# Determination of the strain along [0001] under uniaxial stress at which Zr2Mo2SiC3 (P6_3mc) reaches a specified volume per atom

The following runs, performed with PBEsol in the unnamed plane-wave code, seek the strain along [0001] under uniaxial stress that brings the volume per atom of Zr2Mo2SiC3 (P6_3mc) to 12.493 Å³, with a tolerance of 0.007 Å³. Calculations are available only at the following settings: -3, -2, -1 and 0 %.

Starting at -3 %, the value obtained is 12.450 Å³. So far the result is too low. It is known that stretching a crystal usually gives it more volume. The search therefore moves to -1 %, which yields 12.545 Å³.

A straight line through the last two runs reaches the target at about -2.1 %. The nearest available setting is -2 %, which gives 12.496 Å³. This is close enough to the target of 12.493 Å³ to satisfy the tolerance. The search therefore ends, having required three runs.